## Reaching a target uniaxial stress in MgZn5O6 (P3m1) by varying the strain along [1-100] under uniaxial stress

The question addressed by these PET-MAD-S 1.6 calculations in UPET 0.3.1 is at which strain along [1-100] under uniaxial stress the uniaxial stress of MgZn5O6 (P3m1) equals -3.641 GPa, within a tolerance of 0.400 GPa. Only the settings -3, -1.5, +1.5 and +3 % were available for the runs.

The first run, at +1.5 %, gives 1.849 GPa. At this point the result is too high. It is known that more stretching needs more tensile stress. This points the search toward -3 %, where the value is -3.413 GPa. This is within the tolerance of the target, so the search ends here.